### Target mean nearest-neighbour distance for SnO2 (rutile): search over the share of Sn replaced by Si

This section finds the share of Sn replaced by Si that gives SnO2 (rutile) a mean nearest-neighbour distance of 1.77 Å. The tolerance is 0.01 Å. PBEsol calculations in VASP 6.6.1 are used. Runs are possible only at 0, 25, 50, 75 and 100 %.

At 25 %, the first run gives 1.90 Å. Too high. A second run at 50 % is needed to see the trend. It gives 1.81 Å. The step helped but was not enough. A run further on, at 100 %, gives 1.77 Å. This lies within the tolerance. The search stops here, after three runs.